**Targeting a specified density in Y2GeO5 (C2/c) through control of biaxial strain in the (001) plane**

The question addressed is which biaxial strain in the (001) plane brings the density of Y2GeO5 (C2/c) to 4.98 g/cm³, within 0.01 g/cm³. Answers are obtained from PET-OMAD-S calculations carried out in UPET 0.3.1. Within this study, a crystal can be evaluated at -0.8, 0, +0.8 and +1.6 % only.

A first calculation is made at 0 % and returns 4.93 g/cm³.

So far the value is too low. It is known that stretching a crystal usually lowers its density. The search therefore moves to −0.8 %, and the result is 4.98 g/cm³. The result lies within the tolerance, so the search is concluded.